## Matching a wanted bulk modulus within crystals of three elements

The 11 crystals of three elements are searched for a bulk modulus of 132 GPa, within 6 GPa, by calculating one candidate at a time with BEEF-vdW in VASP 6.6.1.

Earlier calculations give the following values of volume per atom for the candidates:

| candidate | structure | volume per atom (Å³) |
|---|---|---|
| LuGaO3 | cubic perovskite | 11.258 |
| ZnFeCo2 | Heusler | 11.737 |
| TlAgS2 | I-42d | 27.305 |
| Zr2AlB6 | R-3m | 9.810 |
| AlGaIr2 | P4/mmm | 14.080 |
| Y3Al4Ni | Im-3m | 21.276 |
| TaV3C4 | Pm-3m | 9.689 |
| GaFeCo2 | Heusler | 11.779 |
| Y3AlO | Pm-3m | 21.250 |
| Y3ScO | Pm-3m | 23.237 |
| Y3InO | Pm-3m | 22.108 |

Earlier results for crystals of three elements show that a larger volume per atom mostly goes with a lower bulk modulus. This guides the choice among the candidates.

The first candidate is Zr2AlB6, with a bulk modulus of 221 GPa.

The result is too high, so AlGaIr2 follows, with a larger volume per atom of 14.080 Å³. It yields 216 GPa.

This is too high, so a crystal with a larger volume per atom comes next: Y3AlO, with 21.250 Å³. It gives 85 GPa.

Search ended without a match after three runs. From the results and the search rule, the wanted crystal should have a volume per atom between 14.080 Å³ and 21.250 Å³, but no untried candidate falls in that range. Closest result: Y3AlO, at 85 GPa.